The search asks which of 11 crystals of three elements has a formation energy of -0.587 eV/atom, within 0.100 eV/atom. The formation energy is calculated with PBE in the unnamed plane-wave code, one candidate at a time. Earlier calculations supply the mean nearest-neighbour distance of the candidates, and the table below gathers these values.

| candidate | mean nearest-neighbour distance (Å) |
|---|---|
| ZrNbN2 (P4/mmm) | 2.254 |
| NiSbO3 (R3) | 2.059 |
| ScNbB2 (Pmn2_1) | 2.146 |
| TiWO4 (Pmn2_1) | 1.951 |
| YSc5N6 (C2/m) | 2.256 |
| NiSiC (half-Heusler) | 2.192 |
| YTiO3 (cubic perovskite) | 2.103 |
| Ni2AgAu (C2/m) | 2.689 |
| Nb5Mn5Si6 (P31m) | 2.476 |
| SiSn3O8 (P2/m) | 1.957 |
| Ca3LaSn2 (P-3m1) | 3.292 |

Earlier results for crystals of three elements show that those with a larger mean nearest-neighbour distance mostly have a higher formation energy, and this guided the choice of candidates.

The search starts with NiSbO3, whose formation energy comes out at -0.976 eV/atom.

Since the value lies below the target, the search moves to a larger mean nearest-neighbour distance and takes NiSiC (2.192 Å), which yields 0.848 eV/atom.

According to a linear estimate based on the last two results, a mean nearest-neighbour distance of about 2.087 Å should meet the target. Of the remaining candidates, YTiO3 lies closest at 2.103 Å, and the calculation returns -2.953 eV/atom.

A linear estimate from the last two results suggests a mean nearest-neighbour distance of about 2.158 Å. Among the crystals not yet calculated, ScNbB2 is the closest, at 2.146 Å, and its result is -0.621 eV/atom.

This crystal is therefore the one the search was looking for, found after four runs.